# On the biaxial strain in the (0001) plane required for a chosen product of resistivity and mean free path in Ti (hcp)

For Ti (hcp), we seek the biaxial strain in the (0001) plane that yields a product of resistivity and mean free path of 11.8 ×10⁻¹⁶ Ω m² to within 0.1 ×10⁻¹⁶ Ω m², by means of PBEsol calculations in the unnamed plane-wave code. Runs are available exclusively at -3.6, -2.4, -1.2 and 0 %, and no intermediate settings were examined.

Starting at 0 %, we obtain 11.4 ×10⁻¹⁶ Ω m². The starting setting lay at the end of the available range and produced a value that was too low. Only settings on one side are thus admissible, and -1.2 %, tested next, gives 11.5 ×10⁻¹⁶ Ω m². Moving further in the same direction, to -2.4 %, is required, as the last step did not go far enough. The result is 11.8 ×10⁻¹⁶ Ω m². This value meets the target within the tolerance, and no further calculations are required.